## Finding the biaxial strain in the (001) plane that gives CoRh2O4 (spinel) a chosen mean nearest-neighbour distance

Using PBEsol in VASP, we look for the biaxial strain in the (001) plane that brings the mean nearest-neighbour distance of CoRh2O4 (spinel) to 1.9814 Å, within 0.0010 Å. Here the calculation accepts only a few settings, namely -2, -1, 0, +1 and +2 %.

We start with +2 % and obtain 1.9857 Å.
So far the result is too high. We know that stretching a crystal usually moves its atoms apart. This points us to +1 %, and the run there gives 1.9784 Å.
No available setting meets the tolerance. The target of 1.9814 Å falls between +1 % and +2 %, of which +1 % comes closer with 1.9784 Å. Interpolating linearly between them, we expect the target at roughly +1.4 %.